The biaxial strain in the (001) plane is varied for ZrSn2S6 (C2/m). The aim is a minimum direct gap of 1.034 eV, with a tolerance of 0.010 eV. GPAW computes each run with PBEsol. The structures used here come from a relaxation with r2SCAN+D3(BJ). The available settings are -2.25, -1.5, -0.75 and 0 %. No others can be used.

The search begins at 0 %. This gives 0.817 eV.

An extreme setting was tried first. The value there is too low. Only one direction is left open. Setting -0.75 % is run next. It yields 0.933 eV.

From the last two runs, a straight line gives about -1.40 %. We take -1.5 %, the nearest setting. It returns 1.040 eV.

That lies within the tolerance. The search took three runs.